To locate the pressure giving a lattice parameter c of 15.34 Å (within 0.01 Å) for AlGaIn2S6 (P-6m2), a series of PET-MAD-S 1.6+D3(BJ) calculations was run in UPET. The grid of settings comprised 0, 1, 2 and 3 GPa only.

The initial setting was 0 GPa, giving 15.40 Å. Because pressure usually shortens the lattice parameters, and the result up to that point was too high, 2 GPa was chosen next. It gave 15.29 Å. A linear estimate from the last two runs placed the target near 1.1 GPa, so the next run was made at 1 GPa, the closest available setting. It gave 15.34 Å. This agreed with the target of 15.34 Å within the tolerance, and no more runs were needed after three runs.